The question is which of 10 crystals of space group R-3m has a band gap of 0.89 eV, within 0.10 eV. The band gap is calculated with HSE06+D3(BJ) in VASP, one candidate at a time. All structures were first relaxed with r2SCAN+D3(BJ) and then used for these calculations. Known values of mean atomic mass for the candidates are as follows.

| candidate | mean atomic mass (u) |
|---|---|
| GaSe | 74.35 |
| Bi2Se3 | 130.97 |
| BeTe | 68.31 |
| SnTe2 | 124.64 |
| MgTe | 75.95 |
| Sn3TeSe8 | 92.96 |
| Bi2Te3 | 160.15 |
| BS | 21.44 |
| SrTl2O2 | 105.68 |
| Tl2O | 141.59 |

For crystals of space group R-3m, earlier results link a higher mean atomic mass with a smaller band gap in most cases, which indicates where to look next.

1. Calculation starts with MgTe, whose band gap comes out at 2.82 eV.
2. Since the result exceeds the target, the next choice is Bi2Te3, whose mean atomic mass of 160.15 u is higher. It yields 0.86 eV.

This is the crystal that matches 0.89 eV, found after two runs.